Selection of a crystal by Young's modulus from crystals that contain antimony

This search runs through 12 crystals that contain antimony one at a time, calculating the Young's modulus with MACE-MPA-0 in MACE, until one gives 68 GPa within 7 GPa. Earlier calculations give the mean nearest-neighbour distance of each candidate:

```
candidate           mean nearest-neighbour distance (Å)
InCu2Sb (Pmma)                                   2.6243
Ba2AlSbO6 (P4/mmm)                               2.1579
SrCd2SbP (P3m1)                                  2.8604
Al2Ga4SbAs2P3 (Cm)                               2.4269
Ge2BiSb3Te8 (Pm)                                 2.9889
CaZrSb2 (R-3m)                                   3.0028
Ga3InSb3As (Amm2)                                2.6509
AlGa2InSb4 (Pm)                                  2.6998
Sn2Sb2O7 (Fd-3m)                                 2.1402
AlIn3Sb3As (R3m)                                 2.6600
Sr2SbPO6 (Fm-3m)                                 2.0226
Au4SiGeSb4 (Amm2)                                2.6342
```

Earlier results for crystals that contain antimony show that those with a larger mean nearest-neighbour distance mostly have a lower Young's modulus. This guides the choice of candidates.

For Al2Ga4SbAs2P3, the first candidate, the Young's modulus is 93 GPa. Above target, so the next candidate is InCu2Sb, with a larger mean nearest-neighbour distance of 2.6243 Å. It gives 63 GPa. This matches 68 GPa within the tolerance. The search ends here.